## Finding the biaxial strain in the (0001) plane at which GaN (wurtzite) reaches a given volume per atom

We want to find the biaxial strain in the (0001) plane that brings the volume per atom of GaN (wurtzite) to 11.27 Å³, with a tolerance of 0.02 Å³, using Tersoff calculations in LAMMPS. Only the settings -1.5, -0.75, 0, +0.75 and +1.5 % are open to calculation, so the search proceeds over this list alone.

At 0 %, the starting point, the result is 11.38 Å³. So far the value is too high. Since stretching a crystal usually gives it more volume, the next setting should lie on the side that corrects this, and we therefore try -1.5 %, which gives 11.15 Å³. The straight line through the two latest runs meets the target at about -0.72 %. Taking the nearest available setting, -0.75 %, we find 11.26 Å³. The result lies within the tolerance, and the search for 11.27 Å³ is complete after three runs.